At which pressure does the volume per atom of NbAlO4 (P-4m2) attain 9.50 Å³, within a tolerance of 0.04 Å³? This question is addressed by PBEsol calculations in VASP 6.6.1. The available runs are restricted to settings of 0, 5, 10 and 20 GPa.

The search starts at 0 GPa and returns 9.73 Å³. The value obtained so far is too high. Since pressure lowers the volume per atom, the next run used 10 GPa, which gave 9.28 Å³. A linear estimate from the last two runs gives about 5.1 GPa. The nearest setting that can be used is 5 GPa, yielding 9.49 Å³. With this result inside the tolerance, the search is complete after three runs in total.